For GeO2 (rutile), we look for the pressure at which the mean nearest-neighbour distance comes to 1.8811 Å, within 0.0020 Å. Each run is a calculation with LDA in SIESTA. Calculations are available only at the following settings: 0, 4, 8, 12 and 16 GPa.

We start at 0 GPa and obtain 1.8888 Å. The value so far is too high. Since pressure usually brings the atoms closer together, the next setting should lie on the side this indicates, so we try 4 GPa. It gives 1.8822 Å. With this, the target of 1.8811 Å is met within the tolerance, and the search is complete.